Which of 12 antimony-doped crystals has a change in volume per atom of 3.07 %, within 0.20 %? We calculate the change in volume per atom with MACE-MPA-0 in MACE 0.3.16, one candidate at a time.

The following table collects the distance to the site's neighbours of each candidate from earlier calculations.

| candidate | crystal structure | defect | mean distance to neighbours (Å) |
|---|---|---|---|
| TiMo3N4 | P-6m2 | Sb-doped, cell of 32 atoms | 2.337 |
| MgRh2O4 | spinel | Sb-doped, cell of 28 atoms | 2.207 |
| Pb6Te2SeS3 | P2/m | Sb-doped, cell of 24 atoms | 2.941 |
| GeSnTeSe | R3m | Sb-doped, cell of 28 atoms | 2.782 |
| TaAu3Te2S2 | Cmm2 | Sb-doped, −0.8% biaxial strain in the (010) plane, cell of 32 atoms | 2.761 |
| Mg2ZnCdTe4 | P3m1 | Sb-doped, cell of 32 atoms | 3.036 |
| Si3Ge | P-4m2 | Sb-doped, cell of 32 atoms | 2.596 |
| SiPbB2O6 | R-3 | Sb-doped, cell of 40 atoms | 2.480 |
| W | bcc | Sb-doped, cell of 32 atoms | 2.799 |
| LiTaO3 | R3c | Sb-doped, cell of 70 atoms | 2.284 |
| Ge7Sn | Pmm2 | Sb-doped, cell of 32 atoms | 2.661 |
| Al2O3 | R-3c | Sb-doped, cell of 40 atoms | 2.226 |

Among antimony-doped crystals, earlier results show that the change in volume per atom is mostly smaller when the distance to the site's neighbours is larger. This guides our choice of candidate.

The first candidate is Sb-doped Pb6Te2SeS3, and its change in volume per atom comes out as 0.35 %. The result is below the target. Following the rule of thumb, we move to a smaller distance to the site's neighbours and choose Sb-doped Si3Ge (2.596 Å), which gives 1.26 %. To bring the value up toward the target, we try Sb-doped TiMo3N4, with a smaller distance to the site's neighbours of 2.337 Å. The result is 2.34 %. We are below the target, so we go to Sb-doped Al2O3, whose distance to the site's neighbours of 2.226 Å is smaller. This gives 4.37 %. If the distance to the site's neighbours and the result were linked by a straight line, the target would sit at about 2.297 Å. We choose Sb-doped LiTaO3, whose distance to the site's neighbours of 2.284 Å is closest, and get 3.06 %. This crystal matches the target closely enough, and the search is complete.